The 14 crystals of four elements considered here are calculated one at a time with rev-vdW-DF2 in VASP, until one gives a minimum direct gap of 1.01 eV within 0.10 eV.

The mean nearest-neighbour distance of each candidate is known from earlier calculations and is listed below.

```json
[
  {"candidate": "Pb2SbAsTe5 (P3m1)", "mean nearest-neighbour distance (Å)": 3.0864},
  {"candidate": "ZnSnTeSe (R3m)", "mean nearest-neighbour distance (Å)": 2.7242},
  {"candidate": "AgBiNF (P3m1)", "mean nearest-neighbour distance (Å)": 2.2416},
  {"candidate": "GaB3P2N2 (Pmm2)", "mean nearest-neighbour distance (Å)": 1.6185},
  {"candidate": "Sc2GeSb2Se7 (P-3m1)", "mean nearest-neighbour distance (Å)": 2.7611},
  {"candidate": "AlGaB2N4 (Pmm2)", "mean nearest-neighbour distance (Å)": 1.6846},
  {"candidate": "ZrPbCO (P3m1)", "mean nearest-neighbour distance (Å)": 2.1822},
  {"candidate": "ZnGeSn2O4 (P4mm)", "mean nearest-neighbour distance (Å)": 2.1118},
  {"candidate": "W3MoTe4Se4 (Pm)", "mean nearest-neighbour distance (Å)": 2.6067},
  {"candidate": "Hf2PtSe4S2 (P3m1)", "mean nearest-neighbour distance (Å)": 2.5715},
  {"candidate": "Hg3Bi2S2Cl8 (C2/m)", "mean nearest-neighbour distance (Å)": 2.6111},
  {"candidate": "Hg4TeSO8 (P2)", "mean nearest-neighbour distance (Å)": 1.8335},
  {"candidate": "W2Mo2Te5S3 (Pm)", "mean nearest-neighbour distance (Å)": 2.6017},
  {"candidate": "TaAlPb2O6 (P4/mmm)", "mean nearest-neighbour distance (Å)": 2.0944}
]
```

The choice is guided by earlier results for crystals of four elements, in which a larger mean nearest-neighbour distance is mostly accompanied by a smaller minimum direct gap. The search begins with AgBiNF, which gives 1.29 eV. The result exceeds the target. The next candidate is therefore W2Mo2Te5S3, whose mean nearest-neighbour distance is larger at 2.6017 Å, and it yields 0.34 eV. The value lies below the target, so Hf2PtSe4S2, whose mean nearest-neighbour distance of 2.5715 Å is smaller, is calculated next, giving 1.02 eV. Hf2PtSe4S2 meets the target with 1.02 eV, after three runs.